**Choosing among mercury-doped crystals by change in volume per atom**

We search 10 mercury-doped crystals for a change in volume per atom of 1.8 %, with a tolerance of 0.1 %, calculating one candidate at a time with PBEsol in the unnamed code. From previous calculations we already know the distance to the site's neighbours of each candidate. These values are collected in the following table.

| candidate | crystal structure | defect | mean distance to neighbours (Å) |
|---|---|---|---|
| K2Ag2SiGeO6 | C2 | Hg-doped, cell of 36 atoms | 2.277 |
| InAgO2 | R-3m | Hg-doped, cell of 28 atoms | 2.332 |
| Zn4SeS3 | R3m | Hg-doped, cell of 32 atoms | 2.502 |
| Al5In3P8 | Cm | Hg-doped, cell of 32 atoms | 2.515 |
| Al6InSb7 | R3m | Hg-doped, cell of 56 atoms | 2.751 |
| ZnSe | zinc blende | Hg-doped, cell of 54 atoms | 2.608 |
| Zn5Te4Se | R3m | Hg-doped, cell of 40 atoms | 2.758 |
| LaAlO3 | R-3c | Hg-doped, cell of 70 atoms | 2.147 |
| Al2In5P7 | R3m | Hg-doped, cell of 42 atoms | 2.556 |
| Ag3Au | I4/mmm | Hg-doped, cell of 32 atoms | 2.898 |

To guide the choice, we rely on earlier results for mercury-doped crystals: where the distance to the site's neighbours is larger, the change in volume per atom is mostly smaller.

We start with Hg-doped Al6InSb7. Its change in volume per atom is calculated to be -0.3 %.

To bring the value up, we pick a crystal with a smaller distance to the site's neighbours: Hg-doped K2Ag2SiGeO6, at 2.277 Å. This gives 1.8 %.

This crystal meets the requirement, so no further candidates need to be checked.